# A search over crystals that contain germanium for a given density of states near the Fermi level

We search 9 crystals that contain germanium for one whose density of states near the Fermi level equals 0.135 states/eV per atom within 0.010 states/eV per atom. Each candidate requires a calculation with rMS-RPBEl, carried out in VASP. For each candidate, the mean nearest-neighbour distance has already been calculated. These values are collected in the following table.

| candidate | structure | mean nearest-neighbour distance (Å) |
|---|---|---|
| Cu2Ge | antifluorite | 2.44 |
| Si4GeC3 | P-43m | 2.00 |
| SrCuAuGe2 | I-4m2 | 2.72 |
| HgGeH6 | Fm-3m | 1.74 |
| ZnGeH6 | R-3 | 1.70 |
| Be2Ge | antifluorite | 2.33 |
| GeSn3 | I-42d | 2.89 |
| SrCuAgGe2 | I-4m2 | 2.73 |
| GeSn2 | fluorite | 2.99 |

For crystals that contain germanium, earlier results indicate that a larger mean nearest-neighbour distance mostly goes with a higher density of states near the Fermi level, and the choice of candidates is guided by this.

1. The search opens with GeSn3. Its density of states near the Fermi level is 0.505 states/eV per atom.
2. Since the value lies above the target, ZnGeH6 follows, with its smaller mean nearest-neighbour distance of 1.70 Å. It yields 0.117 states/eV per atom.
3. From the last two results, a linear estimate places the target near a mean nearest-neighbour distance of 1.76 Å. HgGeH6, with 1.74 Å, is the nearest candidate left and gives 0.130 states/eV per atom.

Since this is within the tolerance, this crystal is the one that was looked for.